This section follows a search through 12 crystals that contain sulfur for a phonon-limited electron mobility at 300 K of 540.7 cm²/(V s), with a tolerance of 20.0 cm²/(V s), where each candidate was calculated in turn with PBEsol in Quantum ESPRESSO. For the mobility, the bands were fitted to HSE06 in VASP, and the electron–phonon couplings come from a GGA in Quantum ESPRESSO. The table below lists the effective electron mass of each candidate, as known from earlier calculations.

```
candidate,structure,electron mass (mₑ)
SiS2,I-42d,0.495
CdZnS2,P-4m2,0.140
BeCdSeS,R3m,0.178
Zn2SeS,P3m1,0.132
LiScS2,R-3m,0.519
Zr2SN2,P-3m1,0.422
ZnCdSeS,R3m,0.099
RbYS2,R-3m,0.530
Zn2TeS,P-4m2,0.122
CaS,rock salt,0.397
SrS,rock salt,0.400
MgS,wurtzite,0.256
```

Among crystals that contain sulfur, a larger effective electron mass has mostly gone along with a lower phonon-limited electron mobility at 300 K in earlier results, which served as a guide in this search.

1. Starting with CaS, the calculation yields 80.1 cm²/(V s).
2. The value is too low, which points to a crystal with a smaller effective electron mass, and Zn2TeS, whose effective electron mass is 0.122 mₑ, yields 524.7 cm²/(V s).

This is the crystal that was sought, and the search ends here.